# The density of crystals of space group P6_3/mmc that contain carbon and the search for a target value

Goal: a density of 7.41 g/cm³ ± 0.20 g/cm³ among 12 crystals of space group P6_3/mmc that contain carbon. Candidates are calculated one by one (LDA, CP2K).

The table gives the known mean atomic mass for every candidate.

<table>
<tr><th>candidate</th><th>mean atomic mass (u)</th></tr>
<tr><td>Ti2InC</td><td>56</td></tr>
<tr><td>MoC</td><td>54</td></tr>
<tr><td>Ti3SiC2</td><td>33</td></tr>
<tr><td>Zr2Al3C4</td><td>35</td></tr>
<tr><td>Zr3C2</td><td>60</td></tr>
<tr><td>Ti2AlC</td><td>34</td></tr>
<tr><td>SiC</td><td>20</td></tr>
<tr><td>Zr2InC</td><td>77</td></tr>
<tr><td>ScAl3C3</td><td>23</td></tr>
<tr><td>Ti2SnC</td><td>57</td></tr>
<tr><td>V2AlC</td><td>35</td></tr>
<tr><td>Ti3GeC2</td><td>40</td></tr>
</table>

For crystals of space group P6_3/mmc that contain carbon, earlier results link a higher mean atomic mass mostly to a higher density. The next candidate is picked accordingly.

The first run, for Ti2InC, gives 6.48 g/cm³. The result is too low. Zr3C2, with the higher mean atomic mass of 60 u, follows and gives 6.56 g/cm³. Too low. Next is Zr2InC, whose mean atomic mass is higher (77 u). Result: 7.34 g/cm³. This crystal is therefore the answer, found after three runs.